Take B (diamond). We change its pressure until the shortest interatomic distance is 1.758 Å, within 0.001 Å. The calculations are PBE, done in the unnamed code. There are runs at -2, -1, 0, 0.3, 0.7, 1.5, 3, 5, 7.5 and 10 GPa. Those are the only settings we can use.

First try: 1.5 GPa. That gives 1.750 Å. Right now we are too low. From physics, pressure usually brings the atoms closer together. So the next run should use −1 GPa. That run gives 1.758 Å. This meets the target 1.758 Å within the tolerance. No more runs are needed.